The minimum optical phonon frequency of 12 crystals that contain mercury is calculated one by one with PBE+D3(BJ) in SIESTA 5.4.2 until one comes to 13 cm⁻¹ within 1 cm⁻¹. For each candidate, the mean nearest-neighbour distance is known from earlier calculations:

```
candidate   structure  mean nearest-neighbour distance (Å)
Zn3HgS4         P-4m2                                 2.38
HgPbTeSe          R3m                                 2.79
ZnHgSeS          P3m1                                 2.44
ZnHgS2           P3m1                                 2.40
MgHg3Te2S2       P3m1                                 2.63
ZnCdHgS3         P3m1                                 2.45
CdHgTeSe         P3m1                                 2.72
ZnCdHgSe3        P3m1                                 2.58
MgHgTeSe          R3m                                 2.67
Mg3HgO4          Cmmm                                 2.15
CsHgSb       P6_3/mmc                                 3.21
Cd2HgSeS2        P3m1                                 2.57
```

Among crystals that contain mercury, a larger mean nearest-neighbour distance has mostly gone with a lower minimum optical phonon frequency in earlier results. The choice of the next candidate relies on this, within crystals that contain mercury only. First candidate: MgHgTeSe, giving 17 cm⁻¹. The next candidate, CdHgTeSe, has a larger mean nearest-neighbour distance of 2.72 Å and gives 17 cm⁻¹. The result exceeds the target. Next is HgPbTeSe, whose mean nearest-neighbour distance is larger at 2.79 Å, and it gives 13 cm⁻¹. This matches the target of 13 cm⁻¹ within the tolerance, so the crystal is the one looked for.